Aim: the biaxial strain in the (001) plane that brings the volume per atom of K2BrCl (P4/mmm) to 33.0 Å³, within 0.1 Å³. Method: PBEsol in the unnamed plane-wave code. I can run the calculations only at the following settings: -1, 0, +1 and +2 %.

I start at -1 %. The result is 32.3 Å³. The result so far is too low. Since stretching a crystal usually gives it more volume, I move to 0 %, which gives 32.9 Å³. The result lies within the tolerance. I end the search after two runs.